The task is to find, among 11 crystals that contain strontium, a crystal with a bulk modulus of 40.9 GPa, within 5.0 GPa. Each candidate is calculated in turn with PBE in CP2K 2026.2.

Earlier work has given us the formation energy for all candidates, shown in the following table.

| candidate | structure | formation energy (eV/atom) |
|---|---|---|
| SrTiO3 | cubic perovskite | -3.1546 |
| Sr6SnPbO2 | Fm-3m | -1.4570 |
| SrLi3InTe4 | P-43m | -0.7776 |
| SrSe | rock salt | -2.0363 |
| SrScGeH | P-6m2 | -0.5618 |
| SrSnO3 | cubic perovskite | -2.0304 |
| Sr2NbSbO6 | P4/mmm | -2.2879 |
| SrTe2 | Pa-3 | -1.1071 |
| SrHfO3 | cubic perovskite | -3.4274 |
| BaSrZr2O6 | Fm-3m | -3.2746 |
| SrTiSi2 | Pmc2_1 | -0.2728 |

We let earlier results for crystals that contain strontium guide the choice. In those, the ones with a higher formation energy mostly have a lower bulk modulus.

We start with SrTe2, whose bulk modulus comes out as 27.8 GPa. We need to go up, so we try a lower formation energy: Sr6SnPbO2 at -1.4570 eV/atom, which gives 41.1 GPa. That meets the target of 40.9 GPa, and this crystal is the one we were after.